Finding a crystal with a target onset of strong absorption among crystals that contain selenium

Out of 12 crystals that contain selenium, which one has an onset of strong absorption of 1.9 eV, to within 0.1 eV? I calculated the candidates one by one with r2SCAN in VASP.

Earlier calculations give the band gap for every candidate, listed below.

| candidate | band gap (eV) |
|---|---|
| Cu2SiSe3 (Cc) | 0.7 |
| Mg2Ag4GeSnSe8 (C2) | 0.8 |
| ZnCu2SiSe4 (I-42m) | 0.8 |
| Mg3ZnSe2S2 (Pm) | 2.9 |
| MgSn2SeS2 (I4/mmm) | 0.7 |
| LaSeO (Cmce) | 0.9 |
| MgGe2SeS2 (I4/mmm) | 0.7 |
| InAgSe2 (I-42d) | 0.4 |
| AlAgSe2 (I-42d) | 1.8 |
| Mg3ZnSe2S2 (Cmm2) | 3.0 |
| PbSe2 (Pbcn) | 0.3 |
| CuAgHgSiSe4 (I-4) | 0.2 |

For crystals that contain selenium, earlier results show that those with a larger band gap mostly have a higher onset of strong absorption. That helps decide which candidate to try next.

The first candidate, MgSn2SeS2, gives 1.7 eV. The value is below the target. A crystal with a larger band gap is needed, so I took LaSeO (band gap of 0.9 eV), and it gives 2.4 eV. This is too high. Going to a smaller band gap leads to Mg2Ag4GeSnSe8, at 0.8 eV, which gives 1.9 eV. This crystal matches the target within tolerance, which ends the search.